Using PBEsol in VASP, we search for the pressure at which the lattice parameter a of Cs2Pb2Br3Cl3 (P-4m2) comes to 5.5266 Å, allowing a deviation of 0.0300 Å. Our calculations admit no settings other than 0, 1, 2 and 4 GPa.

The search opens with a run at 1 GPa. It yields 5.6710 Å. So far the value is too high. Given that pressure usually shortens the lattice parameters, the search turns to 4 GPa, where the calculation yields 5.4807 Å.

The results at 1 GPa and 4 GPa bracket the target. We therefore calculate at 2 GPa, between them, and find 5.6074 Å. Both 2 GPa and 4 GPa, two adjacent settings, miss the tolerance, although their results enclose the target 5.5266 Å. The best available choice is 4 GPa, with 5.4807 Å. Linear interpolation between the two results gives about 3.3 GPa as the point where the target lies.